PBE+D3(BJ) calculations in CP2K, one candidate at a time, are used to find which of 14 crystals of two elements has a mean nearest-neighbour distance of 2.4793 Å to within 0.0400 Å.

Candidates with their known mean atomic mass:

```
candidate,structure,mean atomic mass (u)
CdSe,wurtzite,96
In3Sn,I4/mmm,116
Al3Cu,I4/mmm,36
BaAl4,I4/mmm,49
Al2S3,Cc,30
Zn3As2,Pn-3m,69
InTe,rock salt,121
LiCd2,P6/mmm,77
Sb2Te3,R-3m,125
In2S3,Cc,65
CaSi2,P6/mmm,32
NaS,P-62m,28
ZnO,wurtzite,41
NaH,rock salt,12
```

For crystals of two elements, earlier results link mean atomic mass and mean nearest-neighbour distance: where the mean atomic mass is higher, the mean nearest-neighbour distance is mostly larger as well. This sets the order of the search.

1. Starting with InTe: 3.1030 Å.
2. To bring the value down, BaAl4 is chosen for its lower mean atomic mass (49 u). Result: 2.8402 Å.
3. Too high, so a crystal with a lower mean atomic mass is next: NaH (mean atomic mass 12 u). It gives 2.3607 Å.
4. From the last two results on a straight line, the target lies at about 21 u in mean atomic mass. The run on NaS (28 u) gives 2.4943 Å.

This crystal matches the target within the tolerance, which ends the search after four runs.